At what pressure does the volume per atom of SiSn (wurtzite) reach 26.767 Å³, to within 0.080 Å³? We answer this with calculations using LAK in VASP. The choice is restricted to 0, 1, 2 and 4 GPa, since these are the only settings at which a run can be made.

Our first calculation is made at 0 GPa. It gives 28.407 Å³. So far the value is too high. Physics gives a clear hint here: pressure lowers the volume per atom. Following that hint, we move to 1 GPa and obtain 27.967 Å³. A straight line through the last two runs reaches the target at about 3.7 GPa. The nearest setting available is 4 GPa, which gives 26.772 Å³. This is within the tolerance, and the search ends here after three runs.